Calculations with PBE+rVV10L in VASP are made for one candidate at a time to find which of 11 crystals with the zinc-blende structure has a band gap of 0.57 eV to within 0.06 eV.

Starting point: mean nearest-neighbour distance per candidate, from earlier calculations.

\begin{tabular}{lr}
\hline
candidate & mean nearest-neighbour distance (Å) \\
\hline
BN & 1.57 \\
SnC & 2.20 \\
InAs & 2.67 \\
GaN & 1.96 \\
MoN & 2.01 \\
TaC & 2.09 \\
SiC & 1.89 \\
AlAs & 2.48 \\
GaAs & 2.48 \\
BP & 1.97 \\
SiGe & 2.42 \\
\hline
\end{tabular}

For crystals with the zinc-blende structure, earlier results link a larger mean nearest-neighbour distance to a mostly smaller band gap. The next candidate is chosen on that basis.

First candidate: GaN. Calculated band gap: 1.56 eV.

The result is too high. SnC, with a larger mean nearest-neighbour distance (2.20 Å), follows and gives 0.61 eV.

The search ends here with this crystal. Total: two runs.